**Which strain along a shortest lattice vector under uniaxial stress gives GeSnSb4Te8 (single layer) the wanted electron affinity**

At which strain along a shortest lattice vector under uniaxial stress does the electron affinity of GeSnSb4Te8 (single layer) reach 4.38 eV, within 0.01 eV? HSE03 calculations in VASP 6.6.1 answer this. Structures come from a prior relaxation with PBE. No setting other than -1, 0, +1 and +2 % can be run.

A first calculation at 0 % returns 4.24 eV.

Below the target, and with one run the way to go is unclear. The run at -1 % gives 4.19 eV.

The linear estimate from the last two runs is about +2.8 %. The closest setting available is +2 %, which gives 4.38 eV.

The value falls within the tolerance, and no further runs are needed.